Screening films with (110) faces for a target electron affinity

Using vdW-DF-cx in SIESTA, we look for a crystal with an electron affinity of 4.14 eV, within 0.10 eV, among 10 films with (110) faces. The candidates are calculated one by one. All calculations start from structures relaxed beforehand with PBE. For each candidate, the band gap is known from earlier calculations, as shown in the table.

\begin{tabular}{lrrr}
\hline
candidate & crystal structure & film & band gap (eV) \\
\hline
B3P2N(110) & – & 10 Å, N at the surface & 0.727 \\
SiGeO4(110) & C222\_1 & 15.2 Å & 4.055 \\
BP(110) & – & 10 Å, P at the surface & 0.520 \\
Li2Te(110) & antifluorite & 11.5 Å & 2.966 \\
Y2Si2O7(110) & C2/m & 10.8 Å & 4.325 \\
B3AsP2(110) & – & 10 Å, As at the surface & 0.625 \\
HfGeTe4(110) & Cmc2\_1 & 11.5 Å & 0.496 \\
AgPS3(110) & C2/m & 17.0 Å & 1.453 \\
Al2O3(110) & C2/m & 11.4 Å & 3.177 \\
Na2HgO2(110) & I4/mmm & 4.9 Å & 2.038 \\
\hline
\end{tabular}

We pick candidates with one trend in mind. In earlier results for films with (110) faces, a larger band gap mostly came with a smaller electron affinity.

1. The first candidate is Na2HgO2(110), and its electron affinity comes out as 2.42 eV.
2. The result is below the target. We therefore pick a crystal with a smaller band gap, HfGeTe4(110) (0.496 eV), and get 4.25 eV.
3. A linear estimate gives a band gap of about 0.589 eV for the target. The nearest remaining candidate is B3AsP2(110) (0.625 eV), which gives 4.67 eV.
4. B3AsP2(110) does not follow the rule of thumb and moves us away from the target. The band gap is only a rough guide, so we carry on. Since we are above the target, we move to a larger band gap and try AgPS3(110), with a band gap of 1.453 eV. This gives 4.11 eV.

This is within the tolerance, so this crystal is the one we were looking for.